Among 8 crystals of space group P4/mmm that contain ruthenium, a crystal is sought with a mean nearest-neighbour distance of 2.721 Å, within a tolerance of 0.020 Å. The mean nearest-neighbour distance of each candidate is calculated in turn with CHGNet 0.3.0, using the chgnet package.

For each candidate, the mean atomic mass is already available and is listed below.

| candidate | mean atomic mass (u) |
|---|---|
| IrRu | 147 |
| NiRu | 80 |
| Be2PtRu | 79 |
| AlRuBi2O6 | 64 |
| V2FeRu | 65 |
| La2AlRuO6 | 50 |
| SrCaRu2O6 | 43 |
| La2TiRuO6 | 52 |

The choice is guided by a trend in earlier results for crystals of space group P4/mmm that contain ruthenium: those with a higher mean atomic mass mostly show a larger mean nearest-neighbour distance.

The search begins with AlRuBi2O6, whose mean nearest-neighbour distance is calculated to be 2.069 Å. To raise the result, the search moves to a higher mean atomic mass, selecting IrRu (147 u). The value obtained is 2.719 Å. Accordingly, this is the crystal that was looked for, and no further candidates need be examined.